# Search among crystals of space group I-4 for a given band gap

Using PBEsol in FLEUR MaX-R8.1, candidates from 14 crystals of space group I-4 are calculated in turn to find a band gap of 0.393 eV, within 0.070 eV. Structures were relaxed beforehand with HSE06. The mean atomic mass is already known for every candidate and is listed below.

```
candidate,mean atomic mass (u)
Be2GeSnAs4,63.63
LiAgB2S4,33.08
NaGa2AgTe4,97.59
BeCdSi2As4,59.66
Lu4GeSnTe2,143.30
Mg2SiSnAs4,61.89
ZnAlGaSiAs4,61.23
Cd2SiSnP4,61.94
ZnCdSi2As4,66.71
Al2CuAgTe4,91.97
CaMgInAgSe4,75.37
Zn2GaPN4,35.94
MgAg2SnTe4,108.64
InAgGeSe4,87.31
```

Guide for the choice: in earlier results for crystals of space group I-4, mean atomic mass and band gap mostly move in opposite directions, a higher mean atomic mass with a smaller band gap. The search begins with Cd2SiSnP4, whose band gap is 1.099 eV. That is too high, so the next candidate should have a higher mean atomic mass: NaGa2AgTe4, with 97.59 u, which gives 0.710 eV. Since the value is too high, MgAg2SnTe4 is tried next for its higher mean atomic mass of 108.64 u. It gives 0.276 eV. MgAg2SnTe4 gave the closest result, 0.276 eV. By the rule guiding the search and the results so far, the wanted crystal needs its mean atomic mass between 97.59 u and 108.64 u. No untried candidate is in that window, so the search stops after three runs.